For ZrSiO4 (I4_1/amd), the biaxial strain in the (110) plane is sought at which the volume per atom equals 11.06 Å³ to within 0.02 Å³. The calculations use rigid-ion Morse in LAMMPS 22 Jul 2025. The available settings are limited to 0, +1.5, +3 and +4.5 %, and no runs can be made at other values.

A first run is made at +4.5 %. It gives 11.37 Å³. It is known that stretching a crystal usually gives it more volume. With the current value too high, this points to +1.5 % as the next setting, which gives 11.07 Å³. The target is 11.06 Å³, and this result falls within the tolerance. The search ends after two runs.